### Locating a crystal with a given Young's modulus among crystals of space group Pmn2_1

Among 10 crystals of space group Pmn2_1, we look for one with a Young's modulus of 91 GPa, within 10 GPa. Each candidate is calculated in turn, using PET-OMat-S in UPET. From earlier calculations, the candidates have these values of volume per atom:

| candidate | volume per atom (Å³) |
|---|---|
| ZrTiN | 14.339 |
| W3MoN4 | 10.307 |
| InBAsP | 19.296 |
| FeCoB2 | 7.862 |
| Ta2NbCrP4 | 15.234 |
| Cs2SnPbI6 | 47.903 |
| HfNiSi2 | 14.212 |
| FeBiI | 24.568 |
| Ga2SbAs | 26.781 |
| Ti2Ni2SiSn | 15.032 |

Earlier results for crystals of space group Pmn2_1 show that those with a larger volume per atom mostly have a lower Young's modulus. This guides the choice of the next candidate.

1. Our first choice is ZrTiN. Its Young's modulus is 266 GPa.
2. The value exceeds the target, so we turn to a crystal with a larger volume per atom. For Ga2SbAs, at 26.781 Å³, the result is 81 GPa.

This result is within the tolerance of the target value, so the search stops, having needed two runs.